To find a crystal with a minimum direct gap of 0.93 eV within 0.08 eV among 10 crystals of four elements, candidates are calculated one after another with LAK in VASP. All structures were first relaxed with PBEsol and then used for these calculations.

For all candidates, the mean atomic mass is available beforehand:

```
candidate    structure  mean atomic mass (u)
Al2SnPbO6          R32                  47.6
ZrTiPb2O6         Pmm2                  64.9
AlGa6SbAs6          Cm                  72.6
LiLu4GaS8        F-43m                  73.8
Sr2TiSnO6       P4/mmm                  43.8
TiSiN2O             Cc                  24.0
GaIn3AsP3          R3m                  72.8
Ba3Ti2SnO9      P4/mmm                  51.4
Bi2Sb2Te3S3         Cm                 114.0
ScAlInN3          Imm2                  38.1
```

Earlier results for crystals of four elements show that those with a higher mean atomic mass mostly have a smaller minimum direct gap, and this guides the choice of candidates.

The search opens with AlGa6SbAs6, at 1.15 eV. The next candidate, LiLu4GaS8, has a higher mean atomic mass of 73.8 u, chosen because the last result was too high. Its result is 1.31 eV. Against the rule of thumb, the value for LiLu4GaS8 is further from the target than before. The mean atomic mass is therefore not all that counts, and further candidates follow. A value that is too high calls for a higher mean atomic mass, so Bi2Sb2Te3S3, whose mean atomic mass is 114.0 u, is calculated next, giving 0.89 eV. The search therefore ends here, with this crystal as the one sought.